## Dependence of the mean nearest-neighbour distance of NbP (I4_1md) on the biaxial strain in the (100) plane

For NbP (I4_1md), the biaxial strain in the (100) plane is varied until the calculated mean nearest-neighbour distance equals 2.5389 Å within 0.0010 Å. All runs use PET-OMat-S in UPET. Calculations are available only at the settings -2.4, -1.6, -0.8 and 0 %.

A first calculation at -1.6 % gives a value of 2.5303 Å.

It is established that stretching a crystal usually moves its atoms apart. Since the value so far is too low, the search moved to 0 %, where the calculation gave 2.5478 Å.

A linear estimate from the last two results places the target near -0.81 %. The closest setting that can be used is -0.8 %, and it yields 2.5384 Å.

This meets the target of 2.5389 Å within the tolerance, and the search concludes after three runs.

All of the runs described so far are collected in the following table in the order in which they were made.

```
strain (%),mean nearest-neighbour distance (Å)
-1.6,2.5303
0,2.5478
-0.8,2.5384
```